The question is at which share of Sn replaced by C the volume per atom of Si3Sn (P3m1) reaches 18.21 Å³, within 0.40 Å³. I answer it with PBEsol calculations in GPAW 26.7.0. The available runs cover 0, 25, 50, 75 and 100 %, with nothing in between.

My first run is at 25 %. It gives 20.65 Å³. The value lies above the target. To find the direction, I add a run at 0 %, which gives 23.28 Å³. From the last two runs, a linear estimate gives about 48 %. The nearest available setting is 50 %, and there I get 18.36 Å³. It falls within the tolerance, which ends the search after three runs.